At which biaxial strain in the (001) plane does the volume per atom of Ba3Ti2TaO9 (P4/mmm) come to 12.776 Å³, within 0.030 Å³? This is determined with PBEsol in VASP. No settings other than -2, -1, 0, +1 and +2 % were considered in the runs.

The first calculation, at 0 %, results in 12.937 Å³.

It is known that stretching a crystal usually gives it more volume. As the current value is too high, -1 % is run next and gives 12.768 Å³.

The target of 12.776 Å³ is met within the tolerance, and the search is stopped.